Which of 10 crystals that contain sodium has a band gap of 0.866 eV, within 0.200 eV? We calculate the band gap one candidate at a time with PBEsol in GPAW.

For each candidate, the table gives the mean nearest-neighbour distance known from earlier calculations.

| candidate | mean nearest-neighbour distance (Å) |
|---|---|
| NaTlGeF6 (F-43m) | 2.00 |
| Na3Li3Sb2 (P-6m2) | 2.92 |
| NaInSe2 (R-3m) | 2.82 |
| NaLaPt10 (P6/mmm) | 2.74 |
| NaSr2SiI (P4mm) | 3.02 |
| NaYBi (I4/mmm) | 3.20 |
| Cs2NaBiF6 (Fm-3m) | 2.46 |
| NaF (rock salt) | 2.32 |
| CsKNa2 (P4/mmm) | 4.15 |
| KNa2N9 (C2/m) | 1.53 |

Earlier results on crystals that contain sodium guide the search. In that group, crystals whose mean nearest-neighbour distance is larger mostly have a smaller band gap.

We start with NaSr2SiI, which gives 0.000 eV.

We need a smaller mean nearest-neighbour distance and take NaInSe2, with 2.82 Å. It returns 1.022 eV.

The result satisfies the target 0.866 eV, so the search ends here. It takes two runs.